A wanted band gap for NaLiMg2F6 (Amm2) by adjusting the pressure

At which pressure does the band gap of NaLiMg2F6 (Amm2) reach 8.94 eV, within 0.04 eV? Runs with r2SCAN in VASP 6.6.1 answer this. The choice is limited to 0, 2.5, 5 and 10 GPa, since calculations are possible at these settings and at no others.

The first run, at 0 GPa, gives 8.18 eV.

Since the first run already used an end setting and fell short, the remaining candidates all lie on one side of it. Of these, 5 GPa was tried next and gave 8.59 eV.

A linear estimate puts the target at roughly 9.3 GPa, so the next run is at 10 GPa, the closest setting. It gives 8.92 eV.

This is within the tolerance. The search is complete after three runs.